Calculations with PBEsol in VASP 6.6.1 were run to find the pressure that brought the lattice parameter c of Hf4CN2 (Cmme) to 6.3653 Å within 0.0040 Å. The available runs covered 0, 2.5, 5 and 10 GPa, and nothing in between or beyond.

Run one was done at 0 GPa and gave 6.3883 Å. The last result was too high. The next setting, 5 GPa, was chosen on the side indicated by the fact that pressure usually shortens the lattice parameters. It gave 6.3451 Å. By linear estimate from the two latest runs, the target lay near 2.7 GPa. The next run used 2.5 GPa and gave 6.3662 Å. That value lay within the tolerance, and the search was closed.

The runs described above are listed below in the order in which they were carried out.

\begin{tabular}{lr}
\hline
pressure (GPa) & c (Å) \\
\hline
0 & 6.3883 \\
5 & 6.3451 \\
2.5 & 6.3662 \\
\hline
\end{tabular}